### Searching crystals of space group P3m1 for a given minimum optical phonon frequency

Which of 12 crystals of space group P3m1 has a minimum optical phonon frequency of 21.11 cm⁻¹, within 5.00 cm⁻¹? The minimum optical phonon frequency is calculated for one candidate at a time, with PET-OMat-S in UPET 0.3.1.

For each candidate, the bulk modulus is already available from earlier calculations.

| candidate | bulk modulus (GPa) |
|---|---|
| TiWN | 237 |
| AlGaBAs3 | 75 |
| Cd3HgTe3S | 37 |
| HfTa2SiC2 | 206 |
| Ni2AuPtSi2 | 138 |
| InAuTe2 | 34 |
| RuWN2 | 238 |
| Ga2InN3 | 144 |
| TiTaCo9W | 218 |
| MgZnSe2 | 49 |
| TaNb2CN2 | 305 |
| Al3NiCu | 120 |

Earlier results for crystals of space group P3m1 show that those with a higher bulk modulus mostly have a higher minimum optical phonon frequency. This guides the choice of candidates.

The first candidate is HfTa2SiC2, and its minimum optical phonon frequency comes out as 79.32 cm⁻¹.

Too high. A lower bulk modulus should help, so AlGaBAs3 (75 GPa) comes next and yields 58.74 cm⁻¹.

This is too high, so a crystal with a lower bulk modulus is tried next: InAuTe2, whose bulk modulus is 34 GPa. It gives 21.49 cm⁻¹.

With 21.49 cm⁻¹, InAuTe2 meets the target, after three runs in all.